# A target Debye temperature sought within crystals of space group Pm-3n

Which of 8 crystals of space group Pm-3n has a Debye temperature of 390.97 K, to within 7.00 K? Candidates are calculated one after another with PBEsol in Quantum ESPRESSO.

The mean atomic mass of each candidate is already known and is listed below.

```
candidate  mean atomic mass (u)
Ti3Cu                      51.8
PtMo3                     120.7
V3Co                       52.9
Ti3Pt                      84.7
V3Ir                       86.3
V3Pt                       87.0
V3Rh                       63.9
AlMo3                      78.7
```

Earlier results for crystals of space group Pm-3n show that those with a higher mean atomic mass mostly have a lower Debye temperature. This trend guides the choice of the next candidate. The initial calculation, for PtMo3, returns 365.16 K. Too low. The search turns to V3Ir, whose mean atomic mass of 86.3 u is lower, and finds 488.05 K. Too high, so V3Pt is tried next, with a higher mean atomic mass of 87.0 u. Its result is 440.71 K. The search ends here without a match. Judging by the results obtained so far and by the rule that guided the search, the crystal sought should have a mean atomic mass between 87.0 u and 120.7 u, yet none of the candidates not yet computed falls within that interval. The closest value found was that of PtMo3, at 365.16 K.